Biaxial strain in its plane and the minimum direct gap of In4TeS3 (single layer)

Task: find the biaxial strain in its plane at which In4TeS3 (single layer) has a minimum direct gap of 1.703 eV (tolerance 0.010 eV). Method: PBE, in Quantum ESPRESSO 7.5. Restriction: the setting is limited to 0, +1, +2 and +3 %.

First run, at 0 %: 1.936 eV.

Since the first run already sat at an end of the range and came out too high, every remaining candidate lies on one side of it. Next: +1 %. Result: 1.858 eV.

The linear estimate is about +3.0 %, and the nearest setting available is +3 %. It gives 1.704 eV.

This is close enough to the target, and the search ends here after three runs.